To determine the pressure that gives Mo (bcc) a mean nearest-neighbour distance of 2.7039 Å (within 0.0020 Å), I performed calculations with r2SCAN in GPAW. Calculations are available only at the following settings: 0, 3, 6, 9 and 12 GPa.

A first calculation at 0 GPa yields 2.7320 Å. It is known that pressure usually brings the atoms closer together. With the current value too high, this points me towards 3 GPa, where the result is 2.7220 Å.

From the last two runs, a linear estimate puts the target at roughly 8.4 GPa. At 9 GPa, the nearest available setting, the result is 2.7035 Å. This meets the target of 2.7039 Å within the tolerance, which concludes the search.